Finding a target mean nearest-neighbour distance among crystals of space group Imm2 that contain arsenic

The question is which of 9 crystals of space group Imm2 that contain arsenic has a mean nearest-neighbour distance of 2.4838 Å, within 0.0090 Å. We calculate the mean nearest-neighbour distance one candidate at a time with LDA in GPAW. Here is the known mean atomic mass for every candidate.

| candidate | mean atomic mass (u) |
|---|---|
| Al3AsP2 | 36 |
| AlGa2SbAs2 | 73 |
| Al3SbAsP | 51 |
| Al2InSb2As | 81 |
| In3SbAsP | 95 |
| Ga3SbAsP | 73 |
| AlIn2Sb2As | 96 |
| GaIn2As3 | 87 |
| In3As2N | 85 |

For crystals of space group Imm2 that contain arsenic, earlier results point to a trend: the mean atomic mass and the mean nearest-neighbour distance mostly rise together. So a higher mean atomic mass suggests a larger mean nearest-neighbour distance, and we pick accordingly.

The first candidate is In3SbAsP, and its mean nearest-neighbour distance comes out at 2.6069 Å. The result is above target, so a lower mean atomic mass is called for. AlGa2SbAs2 has 73 u and comes out at 2.4807 Å. That matches the target of 2.4838 Å, and the search ends with this crystal.